## Share of S replaced by Sb and the lattice parameter a of PtS2 (CdI2 type)

At which share of S replaced by Sb does the lattice parameter a of PtS2 (CdI2 type) come to 3.6426 Å, within a tolerance of 0.0030 Å? This is established through calculations with rVV10 using the unnamed plane-wave code. Calculations can be performed only at the following settings: 0, 2.78, 5.56 and 8.33 %.

At 8.33 %, the first run produces a value of 3.6820 Å.

A result above the target at the outermost setting leaves only one direction open for the search. The calculation proceeds to 5.56 %, which gives 3.6607 Å.

A straight line through the last two runs reaches the target at about 3.2 %. The nearest available setting is 2.78 %, which gives 3.6425 Å.

This agrees with the target within the tolerance, so no further calculation is required.